r2SCAN calculations in the unnamed code, one candidate at a time, are used to find which of 11 crystals of three elements has a band gap of 1.35 eV to within 0.10 eV. Before the calculations, each structure was relaxed using PBE.

The mean atomic mass is already known for every candidate:

| candidate | mean atomic mass (u) |
|---|---|
| HfMoO5 (I4mm) | 50.6 |
| Cd3HgO4 (C2/m) | 75.2 |
| AlInAs2 (P-4m2) | 72.9 |
| Mn2AlAs (P2_1) | 52.9 |
| ZrHf3N2 (Cc) | 109.1 |
| AlInO3 (R3) | 38.0 |
| Si5GeN8 (I-4) | 23.2 |
| Sc3Ga2N5 (C2/m) | 34.4 |
| Mg2Sn2As3 (R3m) | 73.0 |
| CrCoAs (P-62m) | 62.0 |
| CoPtSi4 (R-3m) | 61.1 |

The choice of candidates follows a trend seen earlier for crystals of three elements. Those with a higher mean atomic mass mostly have a smaller band gap.

1. The first candidate is Sc3Ga2N5. Its band gap comes out as 1.55 eV.
2. Too high. AlInO3, whose mean atomic mass is 38.0 u, is higher in mean atomic mass and gives 2.93 eV.
3. The result for AlInO3 moved away from the target, against the rule of thumb. Mean atomic mass is not all that counts. The search continues. To bring the value down, CrCoAs is chosen for its higher mean atomic mass (62.0 u). Result: 0.00 eV.
4. From the last two results on a straight line, the target lies at about 50.9 u in mean atomic mass. The run on HfMoO5 (50.6 u) gives 1.32 eV.

The result is close enough to 1.35 eV, and the search ends with this crystal.